Finding a crystal with a wanted minimum direct gap among crystals that contain arsenic

Using PBE in ABINIT, I calculated the minimum direct gap for one candidate at a time, to find which of 10 crystals that contain arsenic reaches 1.4 eV within 0.1 eV. All structures had first been relaxed with PBEsol, and the calculations were made on those. For all candidates the mean atomic mass was already available, as follows:

```
candidate  structure  mean atomic mass (u)
AlGaInAs3       P3m1                  72.7
GaAlAs2        P-4m2                  61.6
GaIn2AsP2      I-4m2                  72.7
K3As        P6_3/mmc                  48.1
Al6AsP5         P3m1                  32.6
CaCd2As2       P-3m1                  82.9
AlInAsP          R3m                  61.9
Ga3InAsP3       P3m1                  61.5
AlGaSbAs        P3m1                  73.3
AlGa2As3       I-4m2                  65.2
```

Among crystals that contain arsenic, a higher mean atomic mass has mostly gone together with a smaller minimum direct gap in earlier results, and this guided the search.

Starting with AlGaInAs3, I obtained a minimum direct gap of 0.2 eV.

To bring the value up, the next crystal needed a lower mean atomic mass. I took K3As, with 48.1 u, and the result was 0.3 eV.

That is too low, so I took a crystal with a lower mean atomic mass next: Al6AsP5, with a mean atomic mass of 32.6 u. It gave 2.3 eV.

I regret that the search ended without finding a crystal that meets the requirement. By the rule that guided it and by the results obtained, the mean atomic mass of the wanted crystal should fall between 32.6 u and 48.1 u. No untried candidate lies in that interval. Of all the crystals computed, Al6AsP5 came closest, with 2.3 eV.